## Crystals of space group P6_3mc screened by band gap

Calculations with LDA in CP2K were made for one candidate after another, to find among 11 crystals of space group P6_3mc one with a band gap of 2.32 eV within 0.10 eV. The crystal structures had been relaxed beforehand with PBE. The table below gave the known mean atomic mass of each candidate.

\begin{tabular}{lr}
\hline
candidate & mean atomic mass (u) \\
\hline
CdO & 64 \\
ScGa2N3 & 38 \\
MoN & 55 \\
GaIn3N4 & 59 \\
La4CdS6O & 73 \\
ZnO & 41 \\
MgO & 20 \\
La4MnS6O & 68 \\
GaAl3N4 & 26 \\
AlGa2N3 & 35 \\
ZnS & 49 \\
\hline
\end{tabular}

Among crystals of space group P6_3mc, a higher mean atomic mass had mostly gone with a smaller band gap in earlier results, and the candidates were chosen accordingly.

The first candidate, MgO, gave a band gap of 3.10 eV.

Since the value was above the target, the search moved to a higher mean atomic mass with AlGa2N3, at 35 u, which gave 2.30 eV.

With this result, the crystal that had been sought was found after two runs.